## Which share of Ba replaced by Ca gives the target lattice parameter a for BaZrO3 (I4/mcm)

I searched for the share of Ba replaced by Ca that gave BaZrO3 (I4/mcm) a lattice parameter a of 5.7189 Å within 0.0100 Å, calculating each setting with r2SCAN in VASP. The calculations could only be run at 0, 25, 50, 75 and 100 %.

Starting at 50 %, I got 5.7735 Å.

This was too high. With only one result I could not tell which way to move, so the second run was at 75 %, giving 5.7232 Å.

With that run inside the tolerance, the search was complete after two runs.